The aim was a surface energy of 1.985 J/m² for NbSi2 (I4/mmm), to within 0.008 J/m², by adjusting the thickness of a film with (001) faces. The calculations used LDA in GPAW 26.7.0. No settings other than 4.1, 8.2, 12.2 and 16.3 Å can be used for the runs.

At 16.3 Å, the calculation gives 1.961 J/m².

An extreme setting was used first, and the value it produced is too low. The remaining options are all on one side, so the next run is at 8.2 Å, with the result 2.005 J/m².

The next setting, 12.2 Å, lies between 8.2 Å and 16.3 Å, whose results bracket the target. It gave 1.986 J/m².

That is close enough to the target of 1.985 J/m², and the search concludes after three runs.

The full set of runs, in the order in which they were carried out, is given below.

<table>
<tr><th>thickness (Å)</th><th>surface energy (J/m²)</th></tr>
<tr><td>16.3</td><td>1.961</td></tr>
<tr><td>8.2</td><td>2.005</td></tr>
<tr><td>12.2</td><td>1.986</td></tr>
</table>